The aim is to identify, among 11 films with (11-20) faces, one with a surface energy of 0.41 J/m² (within 0.05 J/m²), calculating candidates one after another with HSE06 in the unnamed plane-wave code. Each candidate's mean nearest-neighbour distance has been obtained in earlier calculations. The values are summarised in the following table.

```
candidate,crystal structure,film,mean nearest-neighbour distance (Å)
ZrZnN2(11-20),P3m1,6.5 Å,1.9455
CoAs2O6(11-20),P-31m,9.6 Å,1.7950
Mg2CdHgTe4(11-20),P3m1,4.6 Å,2.7368
CuScO2(11-20),R-3m,8.0 Å,1.8822
InHgPSe(11-20),R3m,6.3 Å,2.5205
Mg3N2(11-20),R-3c,5.4 Å,2.0119
Zn4CdTeSe4(11-20),R3m,4.1 Å,2.4286
La2MgMnO6(11-20),R-3,11.0 Å,1.9784
Hf2CN4(11-20),P-3m1,3.5 Å,1.6579
GaCdSbSe(11-20),R3m,15.1 Å,2.5503
Ca2SF2(11-20),P-3m1,9.7 Å,2.3855
```

Among films with (11-20) faces, a larger mean nearest-neighbour distance has mostly gone with a lower surface energy in earlier results, and the choice of candidates follows this trend.

The first candidate is ZrZnN2(11-20), with a calculated surface energy of 1.48 J/m². The value lies above the target. The search therefore moves to Mg2CdHgTe4(11-20), whose mean nearest-neighbour distance of 2.7368 Å is larger, and obtains 0.20 J/m². The linear estimate based on the last two results is a mean nearest-neighbour distance of about 2.6070 Å. Of the candidates not yet calculated, GaCdSbSe(11-20) (2.5503 Å) lies nearest and yields 0.39 J/m². The search stops with GaCdSbSe(11-20), which gives 0.39 J/m² and so meets the target.